The uniaxial stress of Pd5B (I4/mmm) depends on the strain along [110] under uniaxial stress. We look for the setting that gives 3.7 GPa, within 0.4 GPa. Each run uses PET-OMAD-S in UPET. We restrict the search to the settings we can compute, which are -2.4, -1.2, +1.2 and +2.4 %.

At +1.2 % the calculation gives 2.0 GPa. Our current result is too low. Because more stretching needs more tensile stress, we choose +2.4 % next. That run gives 3.8 GPa. We are within the tolerance now, and the search stops after two runs. To hit 3.7 GPa exactly, the setting would be about +2.33 %, by interpolation between the runs.